Searching among crystals that contain sulfur for a target formation energy

We search 13 crystals that contain sulfur for one with a formation energy of -1.111 eV/atom to within 0.030 eV/atom. Candidates are calculated one after another using PBEsol in VASP. The mean atomic mass of each candidate is already known and is listed below.

```
candidate,structure,mean atomic mass (u)
Zn5CdTe5S,P3m1,92.4
CaMnSeS,Cm,51.5
Sr3Rh2S7,I4/mmm,57.8
CdHgS2,F-43m,94.3
Zn6TeSeS4,P3m1,60.6
Mg3HgSe2S2,Cmm2,61.9
Sn4TeSeS2,P2/c,93.2
Nb2SiS,P6_3/mmc,61.5
Zn2HgTeS2,P3m1,87.2
BaTiSO2,Pmm2,49.9
ZrSn3Se2S6,Cm,66.5
ZnCd5SeS5,P2,72.2
MnCu2SnS4,I-42m,53.6
```

For crystals that contain sulfur, earlier results indicate that the formation energy is mostly higher when the mean atomic mass is higher. The search makes use of this.

Starting with ZnCd5SeS5, we obtain a formation energy of -0.632 eV/atom. The result lies above the target. Moving to a lower mean atomic mass, we calculate Sr3Rh2S7 (mean atomic mass 57.8 u) and find -1.112 eV/atom. Sr3Rh2S7 meets the target with -1.112 eV/atom, after two runs.